We want to find, among 9 crystals that contain potassium, one with an effective electron mass of 0.05 mₑ (within 0.01 mₑ). Each candidate is calculated in turn using r2SCAN in VASP 6.6.1. The atomic positions and cell shapes were taken from a prior PBEsol relaxation. The table below lists the minimum direct gap of each candidate, as known from earlier calculations.

```
candidate  structure  minimum direct gap (eV)
K2SiSnCO7     P2_1/m                      4.0
KInBrCl         P4mm                      3.3
KSn2BiO6        Amm2                      2.9
KInH2O2           Pm                      0.4
K5AgS3         P-62m                      1.6
Rb2KInF6       Fm-3m                      6.4
KScSn2O6      P4/mmm                      2.8
K2LuAgI6       Fm-3m                      2.9
KSrHfBiO6      F-43m                      2.1
```

To choose the next candidate, it helps that for crystals that contain potassium a larger minimum direct gap has mostly gone with a larger effective electron mass in earlier results.

The first candidate, KSrHfBiO6, gives 0.37 mₑ.

The value is above the target. A crystal with a smaller minimum direct gap is needed, so I took KInH2O2 (minimum direct gap of 0.4 eV), and it gives 0.05 mₑ.

That is within tolerance, so this crystal is the answer to the search.